**A target effective electron mass in crystals of space group P-3m1**

Here's the question. We have 10 crystals of space group P-3m1. Which one has an effective electron mass of 0.33 mₑ, within 0.02 mₑ? We calculate the effective electron mass with r2SCAN in VASP, one candidate at a time. First, the minimum direct gap of each candidate. These come from earlier calculations.

| candidate | minimum direct gap (eV) |
|---|---|
| Sc2Ga3InN6 | 2.191 |
| Sr3SeS2 | 3.216 |
| LaSc2AlO6 | 3.621 |
| Li6I3N | 2.748 |
| Ba3SeS2 | 2.614 |
| MgPb2TeSe2 | 1.241 |
| AlAuS2 | 1.623 |
| CsCu3S2 | 1.965 |
| Ca3SeS2 | 3.331 |
| LaYSc2O6 | 3.703 |

Earlier results for crystals of space group P-3m1 show a pattern. Those with a larger minimum direct gap mostly have a larger effective electron mass. We use that to pick the next candidate.

First candidate: Sc2Ga3InN6. Result: 0.39 mₑ.

Too high. So next we want a smaller minimum direct gap. That's AlAuS2, at 1.623 eV. It gives 0.33 mₑ.

0.33 mₑ for AlAuS2. That's close enough to 0.33 mₑ, and we stop after two runs.